The task: among 14 crystals of space group R32 that contain oxygen, find one whose minimum direct gap is 2.163 eV, within 0.100 eV. We run PBEsol in Quantum ESPRESSO 7.5 for one crystal at a time. Here is the mean atomic mass of each candidate. These values are already known.

```
candidate   mean atomic mass (u)
NaLiBi2O6                  54.39
RbLiTa2O6                  55.03
CsLiNb2O6                  42.17
ZrPbBi2O6                  81.24
LaScO3                     46.37
KLiBi2O6                   56.00
ScGaO3                     32.54
Na2NbPO6                   26.59
ZrAl2PbO6                  44.84
SrHfAl2O6                  41.61
KTa2AgO6                   60.49
Y2TiPbO6                   52.89
Na2VNO6                    20.69
CsBe2BO3F2                 27.53
```

Earlier results for crystals of space group R32 that contain oxygen show that those with a higher mean atomic mass mostly have a smaller minimum direct gap. We use this to guide the choice.

We start with LaScO3. The result is 3.961 eV. This is too high, so we go to a crystal with a higher mean atomic mass. That is KTa2AgO6, with 60.49 u. Its result is 2.134 eV. The search is over after two runs: this crystal is the one we were looking for.